# Bulk modulus across crystals of space group P31m: progress toward a match

Which of 14 crystals of space group P31m has a bulk modulus of 43.53 GPa, within 7.00 GPa? To answer this, we calculated the bulk modulus of the candidates one at a time, with PBEsol in VASP. Earlier calculations have already given the volume per atom for every candidate, and these values are collected in the following table.

| candidate | volume per atom (Å³) |
|---|---|
| Al5BN6 | 9.602 |
| Al5GaP2N4 | 13.432 |
| Al3Ga3SbAs3P2 | 22.753 |
| AlGa2Ag3S6 | 18.187 |
| Zn6Te3SeS2 | 24.003 |
| Mg3TeS2 | 25.684 |
| B6SbP5 | 12.439 |
| Al6Sb3As2P | 25.522 |
| Cd5HgSe6 | 28.378 |
| Ga6As5N | 20.315 |
| Mg6Te5Se | 32.065 |
| In6As5N | 25.556 |
| Li5AgI6 | 32.038 |
| Si5SnC6 | 11.136 |

Earlier results for crystals of space group P31m show that those with a larger volume per atom mostly have a lower bulk modulus, and this was used to guide the choice of candidates. The search opened with B6SbP5, which gave 156.80 GPa. That was higher than wanted, so the search continued with Mg3TeS2, which has a larger volume per atom at 25.684 Å³. Its result was 48.35 GPa. With this result the sought crystal had been found, and no further candidates were examined.